Among 12 crystals of two elements, one with a band gap of 1.17 eV, within 0.10 eV, was sought. Each candidate was calculated in turn with AM05 in ABINIT. Relaxation of the structures had been done with PBE, ahead of the calculations listed here. The mean atomic mass of each candidate was already known and is listed below.

```
candidate             mean atomic mass (u)
Si9Sn (I-4)                             37
SiC (P3m1)                              20
NaAs (P4/mmm)                           49
InN (wurtzite)                          64
ZnO (zinc blende)                       41
TcN (rock salt)                         56
WSi2 (I4/mmm)                           80
SiO2 (rutile)                           20
GeO2 (P4_12_12)                         35
Na2Te (antifluorite)                    58
SiC (wurtzite)                          20
GeO2 (I4_1/amd)                         35
```

The choice was guided by earlier results for crystals of two elements, in which a higher mean atomic mass mostly went with a smaller band gap. For GeO2 (P4_12_12), the first candidate, the band gap came out as 3.27 eV. Being too high, the result pointed to a higher mean atomic mass. Na2Te (58 u) was calculated next and gave 2.08 eV. A linear estimate from the last two results pointed to a mean atomic mass of about 76 u. The nearest remaining candidate was WSi2 (80 u), which gave 0.00 eV. A straight line through the last two results put the target at a mean atomic mass of about 68 u. Of the candidates left, InN came nearest, at 64 u, and gave 0.00 eV. Search stopped after four runs. The results and the guiding rule placed the mean atomic mass of the wanted crystal between 58 u and 64 u. No candidate left untried had a mean atomic mass in that interval. Closest result: Na2Te, with 2.08 eV.